The band gap of InBiSb2Te6 (single layer) versus the biaxial strain in its plane, and where it meets the target

Here the goal is a band gap of 0.28 eV for InBiSb2Te6 (single layer), within 0.01 eV, and the setting to vary is biaxial strain in its plane. All runs use PBE+D3(BJ) in VASP 6.6.1. Structures came from an earlier relaxation with PBEsol. Runs were only possible at -1.2, 0, +1.2 and +2.4 %, so the answer is limited to those points.

The first run, at +2.4 %, gives 0.52 eV.

With the first run at the end of the range already too high, the search could only move one way. Running +1.2 % gave 0.44 eV.

Linearly, the last two runs point to about −1.2 %. I used −1.2 %, the nearest setting, and got 0.27 eV.

Close enough: the result is within tolerance, and three runs were needed in total.